We have 12 crystals that contain vanadium, and we want to find one with a mean nearest-neighbour distance of 2.518 Å, within 0.020 Å. The mean nearest-neighbour distance is calculated with r2SCAN in VASP 6.6.1, one candidate at a time.

The table below lists the mean atomic mass of each candidate, which is already known:

```json
[
  {"candidate": "Zr2VW3Si3 (Amm2)", "mean atomic mass (u)": 96.57},
  {"candidate": "Ti3VSi8 (Amm2)", "mean atomic mass (u)": 34.94},
  {"candidate": "VRuSi2 (P4/mmm)", "mean atomic mass (u)": 52.05},
  {"candidate": "VMoC2 (R-3m)", "mean atomic mass (u)": 42.73},
  {"candidate": "TiVC (P3m1)", "mean atomic mass (u)": 36.94},
  {"candidate": "VMoSi2Ge2 (F222)", "mean atomic mass (u)": 58.05},
  {"candidate": "HfTi2VO8 (C222)", "mean atomic mass (u)": 37.76},
  {"candidate": "VGaO4 (Cmcm)", "mean atomic mass (u)": 30.78},
  {"candidate": "VFeO3 (R3c)", "mean atomic mass (u)": 30.96},
  {"candidate": "VO2 (rutile)", "mean atomic mass (u)": 27.65},
  {"candidate": "TiTaV2Si8 (C222)", "mean atomic mass (u)": 46.28},
  {"candidate": "Ta2Nb2V3N7 (C2/m)", "mean atomic mass (u)": 57.04}
]
```

Earlier calculations on crystals that contain vanadium show a trend that guides our choice: crystals of this kind with a higher mean atomic mass mostly have a larger mean nearest-neighbour distance.

Our first choice is TiTaV2Si8, and the calculation gives 2.491 Å. Too low, so next comes VRuSi2 with a higher mean atomic mass of 52.05 u, giving 2.537 Å. That is within the tolerance, which means we have found the crystal we wanted.